### Searching over the pressure for a wanted minimum direct gap of ScGaSi2O7 (C2)

At which pressure does the minimum direct gap of ScGaSi2O7 (C2) reach 4.46 eV? We allow a tolerance of 0.03 eV and find the answer with PBE calculations in CP2K 2026.2. These calculations did not relax the structures themselves. The structures had already been relaxed with PBEsol. To answer this, we work with a short list of settings: 0, 5, 10 and 15 GPa. No other settings can be used for the runs.

We begin at 0 GPa. This first run gives 4.20 eV. With 5 GPa, the next run gives 4.39 eV. We chose this setting because the first run, made at one end of the range, gave a value that was too low, which leaves only the settings on one side. We moved in the right direction, but not far enough. So we go on to 10 GPa and get 4.55 eV. The search stops here with no match. A straight line between the results for 5 GPa and 10 GPa reaches 4.46 eV at about 7.2 GPa, but those two neighbouring settings are the nearest we can use, and neither result is within the tolerance. The closer one is 5 GPa, at 4.39 eV.